This search targets an effective hole mass of 1.681 mₑ, within 0.020 mₑ, for TiSi2GeO8 (Immm). The variable is the biaxial strain in the (100) plane, and PBEsol calculations in Quantum ESPRESSO 7.5 supply each value. Runs are available at -2, -1, 0, +1 and +2 % and at no other settings.

Starting at 0 %, we find 1.481 mₑ. This is too low, and a single run does not show which way to go, so a second run follows at -1 %. It gives 1.411 mₑ. The linear estimate from the last two runs points to about +2.9 %. We run the nearest available setting, +2 %, and obtain 1.678 mₑ. This is within the tolerance of the target value, so the search ends.

The next table sets out each of these runs in the order in which they were performed.

```
strain (%)  hole mass (mₑ)
0                    1.481
-1                   1.411
2                    1.678
```